Screening of crystals that contain cadmium by band gap

This section looks for a band gap of 1.639 eV, to within 0.200 eV, among 14 crystals that contain cadmium. The band gap of each candidate is computed separately with GLLB-SC in GPAW 26.7.0. Before these calculations, all structures had been relaxed with PBE.

Each candidate's mean atomic mass is known beforehand and is given here.

| candidate | mean atomic mass (u) |
|---|---|
| MgCdTeS (R3m) | 74.09 |
| Zn2CdO3 (Cm) | 48.53 |
| Cs2CdCl4 (I4/mmm) | 74.29 |
| MgCd2TeSe2 (P3m1) | 89.11 |
| Zn2Cd3Te2Se2S (Cm) | 91.32 |
| MgCd2HgTe4 (Cm) | 120.01 |
| CdHClO (P6_3mc) | 41.22 |
| Ba3CdF8 (Pm-3m) | 56.37 |
| Zn3Cd2PbSe6 (Cm) | 91.83 |
| ZnCdSe2 (R3m) | 83.93 |
| Zn2Cd2SeS3 (Pm) | 66.34 |
| Cd3HgSe2S2 (Pm) | 94.99 |
| CdHgS2 (R3m) | 94.28 |
| ZnCd3S4 (Cm) | 66.36 |

The choice is guided by earlier results for crystals that contain cadmium, in which a higher mean atomic mass mostly coincides with a smaller band gap.

A first calculation for Cs2CdCl4 gives 5.333 eV.

Above the target, the search moves to a higher mean atomic mass and takes MgCd2HgTe4 (120.01 u). This gives 1.297 eV.

Below the target, the search moves to a lower mean atomic mass and takes Cd3HgSe2S2 (94.99 u). This gives 0.971 eV.

Contrary to the rule of thumb, Cd3HgSe2S2 lies further from the target. The mean atomic mass alone does not decide the result, and the search goes on. Being below the target, this calls for a lower mean atomic mass. MgCd2TeSe2, at 89.11 u, gives 1.567 eV.

This crystal satisfies the tolerance and is the one looked for, and the search concludes after four runs.